### Finding the strain along [001] under uniaxial stress at which Cd2SeS (P4/mmm) reaches a set density

I want the strain along [001] under uniaxial stress that brings the density of Cd2SeS (P4/mmm) to 6.63 g/cm³, within 0.01 g/cm³, and I find it through PBEsol+SOC calculations in the unnamed plane-wave code. Calculations can be run at -1.6, -0.8, 0, +0.8 and +1.6 %, but not at values in between or beyond these.

At 0 %, the first calculation yields 6.65 g/cm³.

At this point the result was too high. It is known that stretching a crystal usually lowers its density, so the next run used +1.6 % and gave 6.59 g/cm³.

From the last two runs, a linear estimate gives roughly +0.53 %. I use +0.8 %, as close as the settings allow, and get 6.62 g/cm³.

This result is close enough to the target of 6.63 g/cm³, and I end the search after three runs.